### Finding the strain along [010] under uniaxial stress for a set mean nearest-neighbour distance in TiSi (Pnma)

The search varies the strain along [010] under uniaxial stress until the mean nearest-neighbour distance of TiSi (Pnma) matches 2.480 Å within 0.001 Å, using PBE in VASP. Runs are possible at -3.6, -2.4, -1.2 and 0 % only.

At −3.6 %, the first calculation gives 2.466 Å. The current value is too low. It is known that stretching a crystal usually moves its atoms apart. This points the search to −2.4 %, and the run there gives 2.474 Å. A straight line through the two latest results meets the target near −1.5 %. The closest available setting is −1.2 %, which gives 2.480 Å. This meets the target of 2.480 Å within the tolerance, so no further run follows.